### Which pressure gives CeIr5 (P6/mmm) the lattice parameter c we want

For CeIr5 (P6/mmm), I look for the pressure at which the lattice parameter c comes to 4.263 Å, within 0.004 Å, using r2SCAN in the unnamed plane-wave code. Keep in mind that the setup allows 0, 5, 10, 15 and 20 GPa and nothing else.

I start at 0 GPa and get 4.337 Å. The value so far is too high. Since pressure usually shortens the lattice parameters, I move to 10 GPa, which gives 4.298 Å. From the last two runs, a linear estimate gives about 19.0 GPa. The nearest available setting is 20 GPa, and there I get 4.264 Å. This meets the target 4.263 Å within the tolerance, so no further runs are needed.